The task is to bring the minimum direct gap of LaScO3 (Pnma) to 5.74 eV, within 0.01 eV, by changing the strain along [100] under uniaxial stress. Each run is an HSE06 calculation in the unnamed plane-wave code. The structures used here come from an earlier relaxation with PBEsol. Only a fixed set of settings can be used. These are 0, +1.5, +3 and +4.5 %.

Our first calculation is at 0 %. It yields 5.89 eV.

The first run used the setting at one end of the range, and its result was too high. Only settings on one side remain. The next run uses +1.5 % and gives 5.86 eV.

We moved the right way but not far enough. At +4.5 % we get 5.74 eV.

The value matches 5.74 eV within the tolerance, and no further run is needed.